# Tuning the Young's modulus of Si (diamond) by share of Si replaced by Sn

The question is which share of Si replaced by Sn brings the Young's modulus of Si (diamond) to 61.56 GPa, with a tolerance of 5.00 GPa. It is answered with PET-OMat-S calculations in UPET 0.3.1. The available settings are limited to 0, 37.5, 50, 75 and 100 %.

A first run at 50 % yields 88.17 GPa.

This is above the target, and one run does not show which direction lowers it, so a second run is made at 75 %. It gives 64.03 GPa.

This run is within the tolerance. No further settings are tried.